This search asks which of 16 crystals that contain zirconium has a Young's modulus of 49.8 GPa, within 1.0 GPa. We calculate the Young's modulus with rVV10 in the unnamed code, one candidate at a time. Earlier calculations give the formation energy of each candidate, listed below.

| candidate | structure | formation energy (eV/atom) |
|---|---|---|
| ZrHfTi2S8 | P-1 | −1.55 |
| ZrTeSe | P-3m1 | −1.07 |
| ZrTe2 | P6_3/mmc | −0.73 |
| ZrCu2Cl6 | R-3 | −1.37 |
| ZrSe2 | Pca2_1 | −1.20 |
| Zr2Te3Se | P-3m1 | −0.95 |
| ZrSn3Se8 | P-3m1 | −0.55 |
| ZrWTe2S2 | P-6m2 | −0.61 |
| Zr2Te3Se | P3m1 | −0.84 |
| ZrTiSe2S4 | Pm | −1.11 |
| Zr3Te5Se | R3 | −0.92 |
| ZrPdS4 | P2/m | −0.92 |
| Zr2TiTe6 | C2/m | −0.77 |
| ZrTiSe3S3 | Pm | −1.07 |
| ZrSeS | Cm | −1.51 |
| Zr3TiTe8 | R-3m | −0.77 |

In earlier results, crystals that contain zirconium whose formation energy is higher mostly show a Young's modulus that is lower. The choice of candidates relies on this.

The search begins with ZrTiSe2S4, which gives 59.0 GPa. To bring the value down, the next candidate is Zr3Te5Se, with a higher formation energy of −0.92 eV/atom. It gives 47.2 GPa. A straight line through the last two results puts the target at a formation energy of about −0.96 eV/atom. Among the remaining candidates, Zr2Te3Se (P-3m1) comes nearest (−0.95 eV/atom), and it gives 46.6 GPa. The rule of thumb fails for Zr2Te3Se (P-3m1), whose result moves away from the target. Other factors besides the formation energy matter. Since the value is too low, we move to a lower formation energy and calculate ZrTeSe (−1.07 eV/atom), which yields 49.6 GPa. This is the crystal the search looks for, so the search stops.